Using PET-OMat-S in UPET, we calculate the in-plane stress of SrF2 (fluorite) at several settings of the biaxial strain in the (110) plane, looking for the one that gives −1.07 GPa within 0.20 GPa. Runs are available at -2, -1, +1 and +2 % and at no other settings.

The first run, at +2 %, gives 2.19 GPa.
Our current value is too high. Because more stretching needs more tensile stress, the next run uses +1 %, and the result is 1.12 GPa.
Drawing a straight line through the last two results, we expect the target near −1.0 %. We run at −1 %, the closest setting we can use, and get −1.16 GPa.
This is within the tolerance of the target, so the search ends here after three runs.